## The volume per atom of Pt2TeSeS2 (Cm) as a function of strain along [100] under uniaxial stress, with a search for a target value

For Pt2TeSeS2 (Cm), I want the strain along [100] under uniaxial stress that puts the volume per atom at 18.952 Å³, within 0.020 Å³. The runs use LDA in VASP 6.6.1. I could only run the calculations at -3, -2, -1 and 0 %.

My first run is at 0 % and yields 19.209 Å³. Because stretching a crystal usually gives it more volume and the current value is too high, the next setting to try is -1 %. It gives 19.084 Å³.

A linear estimate gives about -2.1 %. The nearest setting to that is -2 %, where the result is 18.966 Å³. It meets the target of 18.952 Å³ within the tolerance, so I made no further runs.